The aim of this part of the work was to locate the strain along [1-100] under uniaxial stress for which the volume per atom of GeTe (R3m) equals 26.09 Å³ within a tolerance of 0.01 Å³. The calculations were carried out with LDA in CP2K. Since runs are possible only at -0.5, 0, +0.5 and +1 %, the answer is restricted to these values.

The search started from 0 %, which gives a value of 26.03 Å³. It is known that stretching a crystal usually gives it more volume. As the current result was too low, this pointed to +1 % as the next setting, and the run there gave 26.14 Å³.

A straight line through the last two results reaches the target at about +0.55 %. The nearest available setting is +0.5 %, which gives 26.09 Å³. This value lies within the tolerance, so the search was complete after three runs.